The task is to find the strain along [100] under uniaxial stress at which the minimum direct gap of Na2LaYO4 (C2/m) reaches 4.095 eV, within 0.006 eV. Calculations with PBE in Quantum ESPRESSO answer this. Calculations are available only at -3, -2, -1 and 0 %.

Run 1 is at −2 % and gives 4.059 eV.

The value so far is below the target. The direction of change is not yet known. A second run at −3 % gives 4.096 eV.

The tolerance is met. The search took two runs in total.

By interpolation, the setting for exactly 4.095 eV is about −2.97 %.